## Which biaxial strain in the (10-10) plane gives Rh3Ru7 (P3m1) the wanted volume per atom

To find the biaxial strain in the (10-10) plane that gives Rh3Ru7 (P3m1) a volume per atom of 13.56 Å³ within 0.03 Å³, I ran PBEsol calculations in VASP 6.6.1. Settings other than 0, +1, +2 and +3 % cannot be run.

I started at 0 %, which gives 13.38 Å³. The value so far is too low. Since stretching a crystal usually gives it more volume, the next run was +2 %, which gave 13.74 Å³. The linear estimate from the last two runs is about +1.0 %. The closest setting available is +1 %, giving 13.56 Å³. The result is within the tolerance. The search is finished after three runs.